Goal: find the share of Sn replaced by Ge at which Sn3Se4S2 (single layer) has a band gap of 0.8 eV, give or take 0.1 eV. Method: r2SCAN+D3(BJ) in VASP. Before these calculations, the structures had been relaxed with PBEsol. The runs are limited to the following settings: 0, 33.3, 50 and 83.3 %.

First run at 83.3 %: 0.4 eV.

The value from the first run is too low, and that run used the end setting of the range. So the only settings worth trying are on the opposite side. With 33.3 % the result is 0.8 eV. Close enough to the target of 0.8 eV. Done after two runs.